To find the share of Al replaced by Ge for which the lattice parameter c of AlAgS2 (P3m1) is 6.837 Å (within 0.001 Å), I ran a series of r2SCAN calculations in the unnamed code. Only 0, 5.56, 11.11 and 25 % can be used as settings.

A first run at 11.11 % results in 6.844 Å. The value is too high. Since one run alone does not indicate the direction, I tried 25 % next and obtained 6.837 Å. This meets the target: at 25 %, the value is 6.837 Å.